Screening of crystals that contain titanium by density

A search was made among 9 crystals that contain titanium for a density of 8.582 g/cm³, within 0.200 g/cm³, with each candidate calculated in turn using AM05 in VASP. Values of the mean atomic mass, already known for every candidate, are given in the table below.

| candidate | mean atomic mass (u) |
|---|---|
| TiPd (P4/mmm) | 77 |
| TiSi2 (Fddd) | 35 |
| BaTiO3 (P4mm) | 47 |
| Ti3AlC (Pm-3m) | 37 |
| TiO (P4/mmm) | 32 |
| BaTiO3 (Amm2) | 47 |
| TiC (WC type) | 30 |
| TiO (WC type) | 32 |
| PbTiO3 (cubic perovskite) | 61 |

The choice of candidates was guided by earlier results for crystals that contain titanium, in which the density was mostly higher where the mean atomic mass was higher. The search began with TiC, which gave a density of 4.744 g/cm³. The value lay below the target, so the search moved to a higher mean atomic mass. For PbTiO3, with 61 u, the calculation gave 8.325 g/cm³. To raise the result, a candidate with a higher mean atomic mass was selected, namely TiPd (77 u). It gave 8.592 g/cm³. With this result the search was complete, as the crystal met the target.